For Zr2SiGeS2 (P-4m2), we look for the biaxial strain in the (001) plane that gives a density of 5.578 g/cm³ (within 0.010 g/cm³). Calculations with PET-OMat-S in UPET will tell us. Our choice is limited to -1.6, -0.8, 0, +0.8 and +1.6 %. Any other setting is outside what we can compute.

The first run is at -1.6 %. It gives 5.604 g/cm³. Physics tells us that stretching a crystal usually lowers its density. The value is too high, so we step to 0 %. The result is 5.490 g/cm³.

Now the target is bracketed. It falls between the values at -1.6 % and 0 %. We run at -0.8 %, in between. The result is 5.550 g/cm³. No setting reaches the target. The target of 5.578 g/cm³ lies between the results for -1.6 % and -0.8 %, which are neighbours, but neither is within the tolerance. The closest is -1.6 %, with 5.604 g/cm³. A straight line between the two results reaches the target at about -1.21 %.